### TiN (rock salt): mean nearest-neighbour distance controlled by share of Ti replaced by Hf

We look for the share of Ti replaced by Hf that brings the mean nearest-neighbour distance of TiN (rock salt) to 2.217 Å, within 0.007 Å, using PBEsol calculations in VASP 6.6.1. Runs are possible only at the following settings: 0, 25, 50, 75 and 100 %.

A first run at 25 % yields 2.148 Å. Too low. With one run the direction is unknown, so a second run is made at 50 %. It gives 2.183 Å.

Drawing a straight line through the last two results puts the target near 74 %. The run at 75 %, the nearest setting, gives 2.218 Å. This lies within the tolerance of the target, so no further run is needed. Total: three runs.